**Finding a crystal with a target mean nearest-neighbour distance among crystals of space group Pm-3m**

Which of 10 crystals of space group Pm-3m has a mean nearest-neighbour distance of 3.04 Å, within 0.05 Å? We calculate the mean nearest-neighbour distance one candidate at a time with r2SCAN+D3(BJ) in GPAW.

The known mean atomic mass of all candidates is listed in the following table.

```
candidate  mean atomic mass (u)
Sr3MgO                     60.6
Si                         28.1
Te                        127.6
SrB6                       21.8
CaB6                       15.0
P                          31.0
Ca3MgO                     32.1
Sb                        121.8
Ba3MgO                     90.5
KNa3H4                     14.0
```

For crystals of space group Pm-3m, earlier results link a higher mean atomic mass to a larger mean nearest-neighbour distance in most cases. Candidates are picked with this in mind. The first candidate is Sr3MgO, and its mean nearest-neighbour distance comes out as 2.86 Å. To raise the value, the next candidate has a higher mean atomic mass. This is Ba3MgO at 90.5 u, giving 3.03 Å. That meets the target of 3.04 Å within the tolerance. The search ends here, after two runs.